Selecting a crystal with a set minimum optical phonon frequency from crystals of two elements

The search covers 14 crystals of two elements and looks for a minimum optical phonon frequency of 29.6 cm⁻¹ within 5.0 cm⁻¹. Each candidate is calculated in turn with PBE in GPAW 26.7.0. From earlier calculations, the candidates have the following values of bulk modulus:

```json
[
  {"candidate": "Al5Co", "structure": "P4/mmm", "bulk modulus (GPa)": 99.06},
  {"candidate": "Cu3Pt", "structure": "Cu3Au type", "bulk modulus (GPa)": 166.60},
  {"candidate": "Al5Ni", "structure": "P4/mmm", "bulk modulus (GPa)": 96.17},
  {"candidate": "GeO2", "structure": "rutile", "bulk modulus (GPa)": 214.22},
  {"candidate": "HfAl2", "structure": "cubic Laves", "bulk modulus (GPa)": 119.02},
  {"candidate": "HfW", "structure": "Cmmm", "bulk modulus (GPa)": 181.48},
  {"candidate": "In2S3", "structure": "R-3c", "bulk modulus (GPa)": 70.23},
  {"candidate": "Fe3Sb", "structure": "Cu3Au type", "bulk modulus (GPa)": 119.43},
  {"candidate": "Ge3Pb", "structure": "Cmcm", "bulk modulus (GPa)": 44.51},
  {"candidate": "GePb3", "structure": "P-4m2", "bulk modulus (GPa)": 30.31},
  {"candidate": "CoRh", "structure": "WC type", "bulk modulus (GPa)": 216.21},
  {"candidate": "MgS", "structure": "wurtzite", "bulk modulus (GPa)": 55.76},
  {"candidate": "PdIr", "structure": "P4/mmm", "bulk modulus (GPa)": 256.02},
  {"candidate": "SiC", "structure": "NiAs type", "bulk modulus (GPa)": 245.69}
]
```

Earlier results for crystals of two elements indicate that those with a higher bulk modulus mostly have a higher minimum optical phonon frequency, and the search uses this.

Starting with In2S3, the result is 59.2 cm⁻¹. Next, with a lower bulk modulus: GePb3 (30.31 GPa), giving 11.3 cm⁻¹. From a straight line through the last two runs, the target lies near a bulk modulus of 45.56 GPa. Ge3Pb (44.51 GPa) is nearest among the rest and gives 30.3 cm⁻¹. This is the crystal being looked for. The search ends after three runs.